Using PBEsol in SIESTA 5.4.2, I search for the biaxial strain in the (11-20) plane that gives Zn2SiSnO6 (R3) a mean nearest-neighbour distance of 1.8768 Å, with a tolerance of 0.0009 Å. Runs are possible at 0, +1.2, +2.4 and +3.6 %, and at no settings outside this list.

The first run, at 0 %, gives 1.8748 Å. At this point the result was too low. It is known that stretching a crystal usually moves its atoms apart, so the next run used +1.2 % and gave 1.8793 Å. The search ends without a match. The target of 1.8768 Å lies between the results for 0 % and +1.2 %, two neighbouring settings, but neither result is within the tolerance. The closest is 0 %, with 1.8748 Å. A straight line between the two results reaches the target at about +0.5 %.